The aim was to find, among 10 crystals of four elements, a crystal whose Debye temperature equals 216 K to within 10 K. Each candidate was calculated in turn using PET-OMAD-S in UPET 0.3.1. The following table gives the known mean atomic mass of each candidate.

```
candidate,mean atomic mass (u)
Mg2Cd6Se5S3 (R3m),76
YSc2Ga3N6 (C2/m),39
AlGaIn4N6 (Cm),53
GaIn4Sb3P2 (Cm),96
HfTiWSi6 (P2),64
LiMgPdSn (F-43m),64
Ti2NiPtGe2 (P-4m2),82
Ti2NbMoN2 (Imm2),52
ZnCd2Hg2S5 (Cm),85
TiW2CN2 (Amm2),76
```

Among crystals of four elements, earlier results show that a higher mean atomic mass generally goes with a lower Debye temperature. This trend guided the choice of candidates.

The first candidate, Ti2NiPtGe2, gave a Debye temperature of 388 K. The result lies above the target. The next candidate, GaIn4Sb3P2, has a higher mean atomic mass (96 u) and gave 221 K. As the value lies within the tolerance, this is the crystal sought, found after two runs.